To find the biaxial strain in the (0001) plane that gives Sc4InN5 (R-3m) a volume per atom of 11.471 Å³ (within 0.020 Å³), I ran a series of SevenNet-0 calculations in SevenNet 0.13.0. Only the following settings can be run: -1.6, -0.8, 0, +0.8 and +1.6 %.

The first run, at 0 %, gives 11.726 Å³.

The value so far is too high. Since stretching a crystal usually gives it more volume, the next setting to try is -0.8 %, which gives 11.600 Å³.

A straight line through the last two runs reaches the target at about -1.62 %. The nearest available setting is -1.6 %, which gives 11.474 Å³.

This result is close enough to 11.471 Å³, and the search ends after three runs.